Setting the share of Mg replaced by In to reach a wanted density for Na2MgPb (P6_3/mmc)

Let us find the share of Mg replaced by In at which Na2MgPb (P6_3/mmc) reaches a density of 4.109 g/cm³, to within 0.050 g/cm³. We try settings one at a time, calculating each with the unnamed plane-wave code at the PBE level. Keep in mind that results can be obtained for 0, 25, 50, 75 and 100 % only, so those are the settings we can check.

Run one is at 50 % and yields 4.378 g/cm³.

Too high so far. To see which way the value moves, we make a second run at 25 %, which gives 4.143 g/cm³. This is within the tolerance, so the search ends here.